Which of these 17 crystals that contain bismuth reaches a Young's modulus of 103 GPa within 8 GPa? Running them in turn with SevenNet-0 in SevenNet 0.13.0.

Below is the formation energy for every candidate, taken from earlier calculations.

```
candidate         structure  formation energy (eV/atom)
CsK3Ag2Bi2               Pm                      -0.350
Y4NbBi2SbS14           C2/m                      -1.064
GaBiO3                  R32                      -1.415
RbLi2BiI6             Fm-3m                      -0.759
MgHgBi         half-Heusler                      -0.061
LaAl2BiO6            P4/mmm                      -2.691
Li2TaBiO6                R3                      -1.970
AlB2BiO6                 C2                      -2.352
Ba3SrBiSb              Imm2                      -0.920
La4BiSb                I4mm                      -0.834
AlBi3O6                  R3                      -1.597
Sc2InBiO6                Cm                      -2.438
LuAl2BiO6                R3                      -2.714
Ba2SrCaCu4Bi4          C2/m                      -0.547
Li3Al2Bi2              C2/m                      -0.218
GaInBi2O6             P-6m2                      -1.443
Bi4IBr3O4                Pm                      -1.081
```

Earlier results on crystals that contain bismuth: as the formation energy rises, the Young's modulus mostly falls. A higher formation energy usually means a lower Young's modulus. This guides which candidate to try.

Started with Li2TaBiO6. Got 150 GPa.

Too high. Next comes GaInBi2O6, whose formation energy is higher at -1.443 eV/atom. Its result is 105 GPa.

This is the one. We stop here.